**A crystal with a given maximum atomic spin moment among crystals of space group Pmmm that contain oxygen**

We look among 10 crystals of space group Pmmm that contain oxygen for a maximum atomic spin moment of 1.742 μB within 0.090 μB, calculating one candidate after another with PBEsol in VASP.

Earlier calculations give the mean nearest-neighbour distance of each candidate:

| candidate | mean nearest-neighbour distance (Å) |
|---|---|
| SrCaHfMnO6 | 2.07 |
| NbVIr2O8 | 1.96 |
| HfNb2VO8 | 2.01 |
| BaSrMn2O5 | 2.08 |
| Ti2TaVO8 | 1.97 |
| KHf2FeO6 | 2.03 |
| SrCaTiMnO6 | 2.04 |
| Nb2VWO8 | 1.99 |
| V3RuO8 | 1.89 |
| SrCaZrMnO6 | 2.08 |

Earlier results for crystals of space group Pmmm that contain oxygen show that those with a larger mean nearest-neighbour distance mostly have a larger maximum atomic spin moment. This guides the choice.

Start with SrCaZrMnO6: 2.651 μB. To come down, the search turns to a smaller mean nearest-neighbour distance: HfNb2VO8 (mean nearest-neighbour distance 2.01 Å) yields 1.796 μB. This crystal is therefore the answer, found after two runs.